## Tuning the volume per atom of Li2TaNbO6 (C2) through the biaxial strain in the (001) plane

To find the biaxial strain in the (001) plane at which Li2TaNbO6 (C2) has a volume per atom of 11.9 Å³, within 0.1 Å³, a series of MACE-MPA-0 calculations was run in MACE. Only the settings -4.5, -3, -1.5 and 0 % were available for the runs.

Starting from 0 %, the first result is 12.6 Å³.

At this point the result is too high. It is known that stretching a crystal usually gives it more volume. This points the search toward −3 %, where the value is 11.9 Å³. The result lies within the tolerance, and the search is complete after two runs.